The question is which strain along [0001] under uniaxial stress brings the mean nearest-neighbour distance of Sn2PbC3 (P3m1) to 2.214 Å, within 0.001 Å. Calculations with SevenNet-0 in SevenNet answer it. The set of possible settings is limited to -3, -2, -1 and 0 %.

The first run, at 0 %, gives 2.219 Å. The value so far is too high. It is known that stretching a crystal usually moves its atoms apart. This points to −2 %. The run there gave 2.209 Å. A straight line through the last two results points to roughly −1.0 %. The next run uses −1 %, the nearest setting. It yields 2.214 Å. This is close enough to 2.214 Å. The search is complete.